Which of 10 crystals of space group P-6m2 that contain antimony has an elastic constant C44 of 12 GPa, within 1 GPa? The elastic constant C44 is calculated with SevenNet-l3i5 in SevenNet, one candidate at a time.

Below are the candidates with their formation energy, taken from earlier calculations.

| candidate | formation energy (eV/atom) |
|---|---|
| Y4Sb2S3 | −1.474 |
| Y4SbAsS3 | −1.505 |
| AgAu2Sb | 0.086 |
| Zr6BiSb | −0.296 |
| Sc6BiSb | −0.436 |
| Ti6BiSb | −0.257 |
| Sr2NiCuSb2 | −0.686 |
| Mg14AgSb | −0.048 |
| Fe2SbP | −0.112 |
| Hf6BiSb | −0.134 |

We rely on a trend seen in crystals of space group P-6m2 that contain antimony. There, the elastic constant C44 is mostly lower when the formation energy is higher. The trend applies only to crystals of space group P-6m2 that contain antimony. We start with Sc6BiSb, which gives 23 GPa. This is too high. The next candidate should have a higher formation energy. Hf6BiSb, at −0.134 eV/atom, gives 12 GPa. Its result lies within the tolerance of the target value, 12 GPa. This crystal is the one sought.